For Al4As3P (Pmm2), the biaxial strain in the (001) plane is varied until the mean nearest-neighbour distance comes within 0.001 Å of 2.419 Å, with each setting calculated in GPAW 26.7.0 at the PBEsol level. Runs are possible at the following settings only: 0, +1, +2 and +3 %.

A first calculation at +3 % yields 2.442 Å. The value obtained so far is too high. Since stretching a crystal usually moves its atoms apart, the next run is made with +1 %, which gives 2.427 Å. From a linear estimate based on the last two results, the target is expected near -0.1 %. The closest setting that can be used is 0 %, where 2.419 Å is obtained. Since 2.419 Å, obtained at 0 %, is within the accepted tolerance, 0 % is taken as the result of the search.